This section looks for the biaxial strain in the (0001) plane at which the density of Si6GeSn2C7 (P3m1) comes to 4.321 g/cm³ (to within 0.008 g/cm³). The calculations use PBE in GPAW 26.7.0. A run may be requested at 0, +0.8, +1.6 and +2.4 %, but not at any other setting.

A first calculation at +1.6 % yields 4.376 g/cm³.

As things stand the result is too high. We know that stretching a crystal usually lowers its density, and this points towards +2.4 %. That setting gives 4.322 g/cm³.

That is close enough to the target to count, and the search ends here.